Using rev-vdW-DF2 in VASP, we look for the biaxial strain in the (11-20) plane that brings the strain normal to the plane of HgS (P3_221) to 1.1 %, within 0.1 %. Runs are available at -1.5, -0.75, +0.75 and +1.5 % and at no other setting, so the answer must be one of these.

Our first setting is +1.5 %. It gives −0.9 %.
So far the result is too low. We know that a crystal that is stretched in a plane usually gets thinner across it. This points us to +0.75 %, and the run there gives −0.5 %.
We fit a straight line to the last two runs and read off about −2.25 %. The run at −1.5 %, nearest to that, gives 1.1 %.
This is within the tolerance, so the search stops here.